## Finding a crystal with a chosen volume per atom among crystals that contain magnesium

Which of 14 crystals that contain magnesium has a volume per atom of 26.794 Å³, within 0.700 Å³? The volume per atom is calculated with PET-OMAD-S+D3(BJ) in UPET, one candidate at a time.

Known values of the mean atomic mass for the candidates are as follows.

| candidate | structure | mean atomic mass (u) |
|---|---|---|
| MgS | rock salt | 28.18 |
| Mg3ZnO4 | P4/mmm | 25.29 |
| MgZnO2 | P3m1 | 30.42 |
| Mg2Cd3Hg3Se8 | P222 | 101.21 |
| MgCdS2 | I-42d | 50.21 |
| MgS | P4_2/mnm | 28.18 |
| Mg3P2 | Pn-3m | 26.97 |
| Mg7ZnO8 | Cmmm | 22.72 |
| MgCu2SnSe4 | I-42m | 73.25 |
| Mg3ZnCd4S8 | Pm | 52.78 |
| MgS | P6_3mc | 28.18 |
| MgCd4O5 | Cm | 55.39 |
| MgGeP2 | I-42d | 39.72 |
| Mg2ZnCdTe4 | P3m1 | 92.10 |

For crystals that contain magnesium, previous results indicate that the volume per atom is mostly larger where the mean atomic mass is higher. Candidates are chosen accordingly. First, Mg3P2 is calculated, giving 20.555 Å³. As the value is below the target, Mg3ZnCd4S8 is tried next, having a higher mean atomic mass (52.78 u). It yields 22.513 Å³. The result falls short of the target, so the search turns to a higher mean atomic mass. With MgCd4O5, whose mean atomic mass is 55.39 u, the value is 14.904 Å³. With MgCd4O5, the value moved the wrong way, despite the guide. The mean atomic mass does not account for everything, and further candidates are calculated. Since the result is too low, Mg2Cd3Hg3Se8 is chosen next for its higher mean atomic mass of 101.21 u. The result is 26.951 Å³. This matches the target of 26.794 Å³ within the tolerance, so the search is complete.